Using r2SCAN+D4 in VASP, candidates from 10 crystals of three elements are calculated in turn to find a band gap of 6.23 eV, within 0.20 eV. Relaxation was done separately, with r2SCAN, ahead of these calculations. Each candidate is listed with its mean atomic mass, which is already known.

| candidate | mean atomic mass (u) |
|---|---|
| B2AsN (Pm) | 27.64 |
| MgZn4S5 (I-4) | 44.61 |
| In2SbAs (R3m) | 106.58 |
| SiCO4 (P2_1) | 17.35 |
| NaHS (P2_1/m) | 18.69 |
| Si2N2O (Cmc2_1) | 20.04 |
| Li2SiO3 (Cmc2_1) | 14.99 |
| MgZnSe2 (R3m) | 61.91 |
| LaSO (Cmce) | 62.32 |
| CaLiGa (P-6m2) | 38.91 |

Earlier results for crystals of three elements show that those with a higher mean atomic mass mostly have a smaller band gap. This guides the choice. First candidate: CaLiGa, with a band gap of 0.00 eV. That is below the target, so the next candidate should have a lower mean atomic mass: Li2SiO3, whose mean atomic mass is 14.99 u. It gives 6.11 eV. The search ends here, with this crystal as the answer.